Here the question is which of 10 crystals that contain magnesium gives a c-axis lattice thermal conductivity at 300 K of 5.23 W/(m K). A deviation of 0.50 W/(m K) is allowed. The c-axis lattice thermal conductivity at 300 K is calculated candidate by candidate, using PET-OMat-S+D3(BJ) in UPET.

The table lists the mean atomic mass of each candidate. These values are already known.

\begin{tabular}{lrr}
\hline
candidate & structure & mean atomic mass (u) \\
\hline
RbMgSb & P4/nmm & 77.18 \\
MgZn2TeSe2 & P3m1 & 73.43 \\
KMgSb & P4/nmm & 61.72 \\
CaMg2As2 & P-3m1 & 47.71 \\
Mg4ZnO5 & I4/mmm & 24.26 \\
MgSe & wurtzite & 51.64 \\
BaMg2P2 & P-3m1 & 49.58 \\
CaMg2N2 & P-3m1 & 23.34 \\
Mg2PI & R-3m & 51.62 \\
MgZn3SeS3 & R3m & 49.45 \\
\hline
\end{tabular}

Earlier results cover crystals that contain magnesium. In them, the c-axis lattice thermal conductivity at 300 K is mostly lower where the mean atomic mass is higher. This helps decide which candidate to try. The search begins with Mg2PI. The c-axis lattice thermal conductivity at 300 K is 1.73 W/(m K). The result is below the target. A crystal with a lower mean atomic mass is needed. MgZn3SeS3 has a mean atomic mass of 49.45 u, and it gives 14.83 W/(m K). Too high. The next candidate needs a higher mean atomic mass. That is BaMg2P2, at 49.58 u. Its result is 5.51 W/(m K). The search ends here. This crystal is the one sought.